To find a crystal with a Debye temperature of 558.91 K, within 20.00 K, among 11 crystals of space group Pm-3m that contain aluminium, the candidates are calculated successively with MACE-MPA-0 in MACE.

The table below gives the mean atomic mass of every candidate, which is known in advance.

| candidate | mean atomic mass (u) |
|---|---|
| AlFe3C | 41.3 |
| Al3InSe4 | 64.0 |
| Y3AlO | 61.9 |
| Ti3AlC | 36.5 |
| Nb15Al | 88.8 |
| Sc3AlN | 35.2 |
| VMn2Al | 47.0 |
| ScAl3N4 | 22.7 |
| Sc3AlO | 35.6 |
| La3AlN | 91.5 |
| AlNi3C | 43.0 |

Earlier results for crystals of space group Pm-3m that contain aluminium show that those with a higher mean atomic mass mostly have a lower Debye temperature, and this guides the choice of candidates. Al3InSe4 is calculated first and gives 256.13 K. Being too low, this value points to a crystal with a lower mean atomic mass. Sc3AlN, with 35.2 u, is calculated next and gives 616.67 K. Drawing a straight line through the two most recent results, the target corresponds to a mean atomic mass of approximately 39.8 u. The closest remaining candidate is AlFe3C, at 41.3 u, which gives 643.89 K. With AlFe3C, the result moves away from the target, in contrast to what the rule of thumb suggests. Since the mean atomic mass is clearly not decisive by itself, the search is continued. Being too high, this value points to a crystal with a higher mean atomic mass. VMn2Al, with 47.0 u, is calculated next and gives 563.53 K. The result matches the target of 558.91 K, so this crystal is the one sought.